Calculations with PBE+D4 in CP2K are used to find, among 8 films that contain oxygen, a crystal whose ionisation energy equals 7.12 eV to within 0.09 eV. Only one candidate is calculated at a time. Earlier calculations provide the band gap of every candidate, as summarised in the table below.

```json
[
  {"candidate": "ZnO(10-10)", "crystal structure": "–", "film": "8 Å, O at the surface", "band gap (eV)": 1.001},
  {"candidate": "CaSO4(110)", "crystal structure": "F-43m", "film": "6.0 Å", "band gap (eV)": 5.011},
  {"candidate": "MgO(11-20)", "crystal structure": "P6_3/mmc", "film": "5.2 Å", "band gap (eV)": 2.859},
  {"candidate": "Bi2TeO2(101)", "crystal structure": "I4/mmm", "film": "11.5 Å", "band gap (eV)": 0.535},
  {"candidate": "KBrO3(11-20)", "crystal structure": "R3m", "film": "5.9 Å", "band gap (eV)": 4.186},
  {"candidate": "Bi2SeO2(101)", "crystal structure": "I4/mmm", "film": "7.5 Å", "band gap (eV)": 1.720},
  {"candidate": "Li2In2S3O(11-20)", "crystal structure": "–", "film": "8 Å, O at the surface", "band gap (eV)": 2.281},
  {"candidate": "Al2O3(0001)", "crystal structure": "R-3c", "film": "6.5 Å", "band gap (eV)": 5.255}
]
```

The choice of the next candidate was guided by earlier results for films that contain oxygen, according to which the ionisation energy mostly rises with the band gap.

For Li2In2S3O(11-20), the first candidate, the ionisation energy is calculated to be 5.79 eV. Since the value is too low, the search moves to a larger band gap. For KBrO3(11-20), with 4.186 eV, 6.55 eV is obtained. As the value falls short of the target, a candidate with a larger band gap is chosen, namely CaSO4(110) (5.011 eV), which yields 7.42 eV. A band gap between 4.186 eV and 5.011 eV is indicated by the search rule together with the results obtained so far. Since no untried candidate has a band gap within these bounds, no further calculations were carried out. The closest result, 7.42 eV, was obtained for CaSO4(110).